# Selecting among vanadium-doped crystals that contain oxygen by substitution energy

Among 11 vanadium-doped crystals that contain oxygen, one with a substitution energy of 5.62 eV, to within 0.20 eV, is sought. Each candidate is calculated in turn with PBEsol in the unnamed code.

Below is the distance to the site's neighbours of each candidate, taken from earlier calculations.

\begin{tabular}{lrrr}
\hline
candidate & crystal structure & defect & mean distance to neighbours (Å) \\
\hline
Ba2ZrTiO6 & Pmm2 & V-doped, cell of 40 atoms & 1.94 \\
SrTiO3 & I4/mcm & V-doped, cell of 40 atoms & 2.67 \\
TaNbO5 & P2/m & V-doped, cell of 28 atoms & 1.95 \\
WMoO6 & P4cc & V-doped, cell of 32 atoms & 1.82 \\
Na2MoO4 & spinel & V-doped, cell of 56 atoms & 1.72 \\
GeO2 & Pbcn & V-doped, cell of 24 atoms & 1.91 \\
SrTiGeO5 & P2\_1/c & V-doped, cell of 32 atoms & 1.75 \\
K3NaSe2O8 & P-3m1 & V-doped, cell of 42 atoms & 1.71 \\
Ge2SnO6 & C2/c & V-doped, cell of 36 atoms & 1.95 \\
SrSO3 & P2\_1/m & V-doped, cell of 30 atoms & 1.71 \\
Ti4Bi2O11 & C2/m & V-doped, cell of 34 atoms & 1.94 \\
\hline
\end{tabular}

Earlier data on vanadium-doped crystals that contain oxygen show that the substitution energy is mostly higher where the distance to the site's neighbours is larger. This holds for vanadium-doped crystals that contain oxygen and directs the search.

For V-doped SrSO3, the first candidate, the substitution energy comes out as -1.03 eV.

Too low, so the search moves to a larger distance to the site's neighbours. V-doped SrTiO3, with 2.67 Å, gives 5.74 eV.

This is the crystal that was looked for, and the search ends.